This entry searches 11 crystals that contain indium for a bulk modulus of 115 GPa. A deviation of 4 GPa is accepted. Each candidate is calculated in turn with PET-OMat-S in UPET 0.3.1. The following table shows the volume per atom for each candidate. The values come from earlier calculations.

\begin{tabular}{lrr}
\hline
candidate & structure & volume per atom (Å³) \\
\hline
In5As2P3 & Imm2 & 27.679 \\
Li2In5Ag & I4/mmm & 22.065 \\
Ga2In2As3N & R3m & 23.121 \\
GaIn2P3 & P3m1 & 24.579 \\
AlGaIn4N6 & Cm & 14.281 \\
ScAl2InN4 & R-3m & 10.339 \\
GaInS3 & Cm & 25.252 \\
AlInNi2Cu2 & P3m1 & 13.905 \\
Al2GaInSb4 & Cm & 31.640 \\
ScCrInC & P-6m2 & 15.348 \\
AlIn5As6 & Pmm2 & 28.512 \\
\hline
\end{tabular}

This search draws on earlier results for crystals that contain indium. In those, the bulk modulus was mostly lower when the volume per atom was larger. The next candidate is chosen accordingly.

The search starts with ScCrInC. The result is 94 GPa. This is below the target. The next candidate should have a smaller volume per atom. The choice is AlInNi2Cu2 (13.905 Å³), which gives 114 GPa. This is the crystal sought. The search stops after two runs.